A target elastic constant C13 among crystals that contain oxygen

This part of the data set looks for a crystal among 10 crystals that contain oxygen whose elastic constant C13 is 21 GPa, to within 4 GPa. Candidates are calculated one after the other with MACE-MPA-0 in MACE 0.3.16. Earlier calculations give the volume per atom of each candidate, and these values are listed in the following table.

| candidate | structure | volume per atom (Å³) |
|---|---|---|
| Sc3InO6 | R-3 | 12.3 |
| Mg2Cu3O5 | I-4m2 | 11.9 |
| Mg2ZnCdO4 | P-4m2 | 13.3 |
| CaLu2CrO6 | R-3 | 12.8 |
| CaTiTeO2 | P4/mmm | 18.3 |
| Ba2NbAsO6 | P4/mmm | 14.7 |
| ZrNbO4 | P-4m2 | 11.3 |
| CaZn3O4 | I-42m | 13.6 |
| Gd2SeO2 | P-3m1 | 18.2 |
| LaLuSc2O6 | P-3m1 | 14.2 |

Since earlier results for crystals that contain oxygen show that those with a larger volume per atom mostly have a lower elastic constant C13, the volume per atom served as a guide in choosing the next candidate.

1. For Mg2Cu3O5, the first crystal tried, the result is 112 GPa.
2. Being above the target, this calls for a larger volume per atom. The next candidate is therefore CaTiTeO2, whose volume per atom of 18.3 Å³ leads to 8 GPa.
3. A linear estimate from the last two results suggests a volume per atom of about 17.5 Å³. Among the crystals not yet calculated, Gd2SeO2 is the closest, at 18.2 Å³, and its result is 76 GPa.

The search ended after three runs without a match. Taken together, the results so far and the rule that guided the search point to a crystal with a volume per atom between 18.2 Å³ and 18.3 Å³, but none of the untried candidates falls in that range. The closest result was that of CaTiTeO2, at 8 GPa.